Which of 11 films that contain aluminium has an ionisation energy of 5.2 eV, within 0.1 eV? The ionisation energy is calculated with HSE06@PBE in GPAW for one candidate at a time. The structures were taken from an earlier relaxation with PBEsol. The band gap of the candidates, as obtained in earlier calculations, is summarised in the following table.

\begin{tabular}{lrrr}
\hline
candidate & crystal structure & film & band gap (eV) \\
\hline
YAlO3(11-20) & R-3c & 10.5 Å & 5.80 \\
Ga3AlN4(11-20) & P3m1 & 4.7 Å & 2.67 \\
Al3SbAsP(010) & Cm & 8.2 Å & 1.72 \\
Al5AsP4(100) & I-4 & 8.7 Å & 1.20 \\
AlInTeC(11-20) & R3m & 5.8 Å & 1.00 \\
Al4Ga2Bi3Sb3(11-20) & – & 9 Å, Bi at the surface & 1.00 \\
Al2GaInN4(11-20) & P3m1 & 8.1 Å & 2.41 \\
AlGaS3(010) & C2/m & 7.2 Å & 2.11 \\
AlGaAsP(11-20) & – & 8 Å, P at the surface & 1.80 \\
AlInP2(11-20) & R3m & 8.0 Å & 2.11 \\
Al2CS(11-20) & P3m1 & 5.2 Å & 1.63 \\
\hline
\end{tabular}

Among films that contain aluminium, a larger band gap mostly goes with a higher ionisation energy, according to earlier results. The search makes use of this.

Starting with AlGaS3(010), the ionisation energy is found to be 6.0 eV. Too high a value calls for a smaller band gap, so AlInTeC(11-20) (1.00 eV) follows. It gives 5.1 eV. The crystal therefore meets the requirement, and no further candidate is examined.